The task is to determine the biaxial strain in the (0001) plane at which the band gap of LuAlO3 (R3c) reaches 4.74 eV, within 0.02 eV. This is addressed by calculations with PBEsol in GPAW. Only the following settings can be evaluated: -0.8, 0, +0.8 and +1.6 %.

The starting point is 0 %. The result there is 5.09 eV. Since the result exceeds the target and the direction is not yet known, a further run is made at +1.6 %, giving 4.73 eV. The result is close enough to the target, and the search stops after two runs. By interpolation between the runs, a value of exactly 4.74 eV corresponds to about +1.556 %.